My question here is which of 10 crystals of space group Cm that contain nitrogen reaches a band gap of 2.0 eV, with a tolerance of 0.1 eV. I answered it by calculating candidates one after another with PBE in GPAW. The following table summarises the mean nearest-neighbour distance of each candidate, taken from calculations carried out earlier.

| candidate | mean nearest-neighbour distance (Å) |
|---|---|
| Ta5WN3 | 2.1340 |
| YAl2GaN4 | 1.9582 |
| InAlN2 | 1.9723 |
| ZrTi2Nb2N5 | 2.1336 |
| HfSiN2O | 1.7887 |
| YAl3N4 | 1.9464 |
| YAl3P2N2 | 2.0800 |
| Sc2AlInN4 | 2.1713 |
| TaWCN | 2.2014 |
| Al2In4Sb3N3 | 2.2327 |

My choice is guided by earlier results for crystals of space group Cm that contain nitrogen, in which those with a larger mean nearest-neighbour distance mostly show a smaller band gap.

The first candidate is TaWCN, with a band gap of 0.0 eV.

The result is below the target. Moving to a smaller mean nearest-neighbour distance, I took YAl3N4, at 1.9464 Å, which gives 2.4 eV.

On a linear estimate, the target corresponds to a mean nearest-neighbour distance of about 1.9889 Å. Among the candidates not yet tried, InAlN2 is closest with 1.9723 Å. Its result is 1.1 eV.

This is too low, so I turned to a crystal with a smaller mean nearest-neighbour distance: YAl2GaN4, whose mean nearest-neighbour distance is 1.9582 Å. It gives 2.0 eV.

With this, I have found the crystal sought. The search took four runs.